**Determination of the isotropic strain that gives Cu (fcc) a specified pressure**

To establish the isotropic strain that gives Cu (fcc) a pressure of 5.7 GPa, within 0.5 GPa, a series of PBE calculations is run in the unnamed plane-wave code. Calculations are available only at -3, -2.5, -2, -1.5, -1, -0.5, +0.5, +1, +1.5, +2, +2.5 and +3 %.

The first run, at −0.5 %, gives 2.2 GPa.

Because compressing the lattice raises the pressure, a value that is too low points to −2 % as the next setting. This run gives 9.9 GPa.

The last two results, joined by a straight line, point to about −1.18 %. The nearest available setting is used, at −1 %, and gives 4.6 GPa.

The results at −2 % and −1 % lie on either side of the target. A run at −1.5 %, which falls between them, gives 7.2 GPa.

The target of 5.7 GPa lies between the results for −1.5 % and −1 %, which are neighbouring settings, but neither result is within the tolerance. The closer of the two is −1 %, with 4.6 GPa. Linear interpolation between the two results reaches the target at about −1.21 %.